# How the strain along [110] under uniaxial stress is chosen to give MnCoNi6 (P4/mmm) a wanted mean nearest-neighbour distance

In this example, the strain along [110] under uniaxial stress is sought at which the mean nearest-neighbour distance of MnCoNi6 (P4/mmm) reaches 2.42 Å, within 0.01 Å. The question is answered by calculations with PET-OMat-S in UPET 0.3.1. Runs are restricted to a fixed set of settings, namely -3, -2, -1 and 0 %.

First, the calculation is run at −2 %, giving 2.45 Å.

The result obtained so far is too high. This can be corrected by using the fact that stretching a crystal usually moves its atoms apart. On that basis −3 % is chosen, giving 2.42 Å.

The required accuracy has been reached, and the search is finished with two runs.